The aim was to find the uniaxial strain along x at which the shortest interatomic distance of Hf (hcp) reached 3.046 Å, within 0.002 Å. Each run was an LDA calculation in the unnamed code. The calculations could be set up only at the following settings: -3, -1.5, -1, -0.5, 0, +0.5, +1, +2 and +2.5 %.

A first run was made at +1 %, giving 3.064 Å. At this point the result was too high. It is known that stretching a crystal usually moves its atoms apart, so the search moved to +0.5 %. This gave 3.062 Å. A straight line through the last two runs reached the target at about -3.50 %. The nearest available setting was -3 %, which gave 3.024 Å. A linear estimate from the last two runs put the target at about -0.97 %, so the next run was at -1 %, the closest setting available. It gave 3.051 Å. From the last two runs, a linear estimate placed the target near -1.37 %. The closest setting that could be used was -1.5 %, where the value was 3.046 Å. The result matched the target of 3.046 Å within the tolerance, and no further runs were made.